### Which biaxial strain in the (001) plane gives CdCu2SnS4 (I-42m) the wanted mean nearest-neighbour distance

This search looks for the biaxial strain in the (001) plane at which the mean nearest-neighbour distance of CdCu2SnS4 (I-42m) comes to 2.349 Å, within 0.002 Å, using r2SCAN in VASP 6.6.1. We can run calculations only at -2.4, -1.2, 0, +1.2 and +2.4 %.

The search begins at +1.2 %, with a result of 2.365 Å. The current result is too high, and stretching a crystal usually moves its atoms apart. The next run therefore uses 0 % and yields 2.357 Å. A straight line through the last two runs reaches the target at about -1.2 %. The nearest available setting is -1.2 %, which gives 2.349 Å. That is within the tolerance, which ends the search after three runs.